**The change in volume per atom of point defects in crystals that contain chlorine: a search for a wanted value**

Which of these 11 point defects in crystals that contain chlorine has a change in volume per atom of 2.84 %, within 0.20 %? To find out, we calculate the change in volume per atom candidate by candidate, with LDA in CP2K. For reference, we list the distance to the site's neighbours of each candidate. These values come from earlier calculations.

| candidate | crystal structure | defect | mean distance to neighbours (Å) |
|---|---|---|---|
| Y4AsClO4 | P2/m | 12.5% N | 2.2062 |
| Al2Se2BrCl | Pmm2 | 25% Sb, −1.2% biaxial strain in the (001) plane | 2.6628 |
| SiPCl | Cc | Se-doped, cell of 30 atoms | 2.2721 |
| Sn2SbCl | R-3m | Te-doped, cell of 28 atoms | 3.1138 |
| Ca2SnP2Cl2 | Pm | 25% Si | 2.4706 |
| Cs2NaScCl6 | Fm-3m | La-doped, cell of 40 atoms | 2.6772 |
| Cu3TeS3Cl | R3m | Se-doped, cell of 32 atoms | 2.3578 |
| BiSCl | Pnma | 25% Sb | 3.0165 |
| Al2PBrCl2 | P2/m | Zr-doped, cell of 24 atoms | 2.5188 |
| Ag2BrCl | R-3m | Pb-doped, cell of 28 atoms | 2.9295 |
| ZrPCl | P3m1 | S-doped, +0.8% biaxial strain in the (0001) plane, cell of 27 atoms | 2.5576 |

For point defects in crystals that contain chlorine, earlier results suggest a simple trend: the distance to the site's neighbours and the change in volume per atom tend to rise together, so a larger distance to the site's neighbours mostly means a larger change in volume per atom. We let this trend guide the search. The calculation for Se-doped Cu3TeS3Cl comes first and gives 0.21 %. The result is below the target. We therefore choose a candidate with a larger distance to the site's neighbours, namely Al2Se2BrCl with 25% Sb at 2.6628 Å, and obtain 2.80 %. That matches the target of 2.84 %, so this is the crystal we wanted, and the search is complete after two runs.